Question: which of 13 crystals that contain niobium has a Debye temperature of 255.2 K, within 10.0 K? The Debye temperature is calculated for one candidate at a time with PBEsol in the unnamed code. Below are the candidates with their mean nearest-neighbour distance, obtained in earlier calculations.

| candidate | structure | mean nearest-neighbour distance (Å) |
|---|---|---|
| Nb2Al3Pt | P6_3/mmc | 2.6117 |
| ZrTiNb2N4 | I-4m2 | 2.1666 |
| TiNbCN | I4_1md | 2.1275 |
| NbSiC2 | R3m | 1.9537 |
| Nb3S4 | P6_3/m | 2.4628 |
| TaNbMo2As8 | Pm | 2.5641 |
| Nb3Al2W3 | R32 | 2.5927 |
| Li2NbBiO6 | P4/m | 2.0674 |
| NbAg4 | I4/m | 2.8253 |
| Ta2NbN3 | P-6m2 | 2.2128 |
| TaNb4C2N3 | P-6m2 | 2.2117 |
| Nb3Ir | Pm-3n | 2.6319 |
| ZrTiNbN3 | Imm2 | 2.1568 |

As earlier results for crystals that contain niobium show, a larger mean nearest-neighbour distance usually means a lower Debye temperature. Candidates are chosen with this in mind.

Starting with Nb3S4 gives a Debye temperature of 408.1 K.

With the result too high, the search moves to Nb2Al3Pt, whose mean nearest-neighbour distance is 2.6117 Å, a larger value. It yields 480.3 K.

Against expectation, Nb2Al3Pt lands further from the target. Mean nearest-neighbour distance alone does not decide the outcome, and the search goes on. Next, NbAg4, picked for its larger mean nearest-neighbour distance of 2.8253 Å because the last value was too high. It returns 249.2 K.

Since this crystal fits, the search stops after three runs.